Screening crystals of space group P-1 by density

Target: a density of 4.76 g/cm³, tolerance 0.10 g/cm³, among 9 crystals of space group P-1. The calculations use r2SCAN in VASP and treat one candidate at a time.

The following list shows the mean atomic mass, known for all candidates.

| candidate | mean atomic mass (u) |
|---|---|
| Na4TaSb3O12 | 42 |
| Li2W2O7 | 45 |
| Na5H7Se4O18 | 21 |
| LiHC2O2 | 11 |
| Ba4ZrHf3S12 | 78 |
| TiSi2GeO8 | 25 |
| MgGe2O5 | 31 |
| AlAgPt2F12 | 47 |
| VCrB2 | 31 |

Earlier results on crystals of space group P-1 guide the selection. Where the mean atomic mass is higher, the density is mostly higher as well.

For Na5H7Se4O18, the first candidate, the calculation gives 3.04 g/cm³.

The result stays under the target. The next candidate, Na4TaSb3O12, has a higher mean atomic mass (42 u) and gives 6.05 g/cm³.

The value is too high. Next comes TiSi2GeO8, with a lower mean atomic mass of 25 u, and it gives 4.78 g/cm³.

This is the crystal sought. The search takes three runs in all.